We seek the biaxial strain in the (001) plane at which FeNi (P4/mmm) has a density of 8.91 g/cm³, within 0.02 g/cm³. The answer comes from PBEsol calculations in VASP. The calculations can be done at -2, -1, 0, +1 and +2 % only.

We start at 0 %. The result is 8.83 g/cm³.

A value that is too low calls for a change of setting. Since stretching a crystal usually lowers its density, the change went toward −2 %. This gave 9.01 g/cm³.

A linear estimate from the last two runs points to about −0.9 %. We run the closest setting, −1 %, and get 8.92 g/cm³.

This matches the target within the tolerance, so the search ends after three runs.